### SiGe3C (R3m): setting the mean nearest-neighbour distance by strain along [0001] under uniaxial stress

The task for SiGe3C (R3m) is to find the strain along [0001] under uniaxial stress that brings its mean nearest-neighbour distance to 2.174 Å, within 0.001 Å, using PBEsol calculations in SIESTA. Available settings for the runs: -3, -2, -1 and 0 %, and no others.

Run 1, at 0 %, comes out at 2.179 Å.

Result too high at this point. It is known that stretching a crystal usually moves its atoms apart. Following that, -1 % was tried and gave 2.174 Å. That is within tolerance, so the search stops here.